This entry records a search over biaxial strain in the (110) plane for Al2Cu (I4/mcm). The target is a density of 4.392 g/cm³, within 0.008 g/cm³, and each run is an EAM calculation in LAMMPS 22 Jul 2025. The available runs cover 0, +1, +2 and +3 % and nothing in between.

The first run, at +1 %, gives 4.377 g/cm³.

At this point the value was too low, and it is known that stretching a crystal usually lowers its density. Following that, I tried 0 %, which gave 4.418 g/cm³. This search has no successful setting. Between the neighbouring settings 0 % and +1 % the result passes the target of 4.392 g/cm³, but neither run lands within the tolerance. I record +1 %, at 4.377 g/cm³, as the closest. A straight line between the two results crosses the target at about +0.6 %.